## Picking one of the crystals of space group I-4m2 that contain oxygen by its degree of spin polarisation near the Fermi level

Which of 13 crystals of space group I-4m2 that contain oxygen has a degree of spin polarisation near the Fermi level of 68 %, give or take 3 %? To answer this, we calculate the degree of spin polarisation near the Fermi level of one candidate after another, using PBEsol in Quantum ESPRESSO.

For each candidate we already know the mean atomic mass, as listed below.

| candidate | mean atomic mass (u) |
|---|---|
| TiVO4 | 27.13 |
| Li2MnCoO4 | 23.97 |
| NbVO4 | 34.64 |
| Li2FeCuO4 | 24.66 |
| Zn4CuO5 | 40.51 |
| MnCoAg2O4 | 49.20 |
| Na2MnNiO4 | 27.95 |
| HfVO4 | 48.90 |
| Li2CoCuO4 | 25.04 |
| TaVO4 | 49.31 |
| NbCrO4 | 34.82 |
| MnCoCu2O4 | 38.12 |
| Li2FeCoO4 | 24.08 |

The choice of candidates is guided by earlier results for crystals of space group I-4m2 that contain oxygen, in which a higher mean atomic mass mostly comes with a higher degree of spin polarisation near the Fermi level.

1. The calculation for Li2FeCoO4, our first candidate, yields 52 %.
2. Since we are below the target, the next candidate should have a higher mean atomic mass. We choose Na2MnNiO4, whose mean atomic mass is 27.95 u, and get 25 %.
3. The rule of thumb fails for Na2MnNiO4, whose result lies further from the target than before. The mean atomic mass alone does not settle the matter, and we carry on. Since we are below the target, the next candidate should have a higher mean atomic mass. We choose Zn4CuO5, whose mean atomic mass is 40.51 u, and get 69 %.

That makes this crystal the one sought, and no further candidates need to be checked.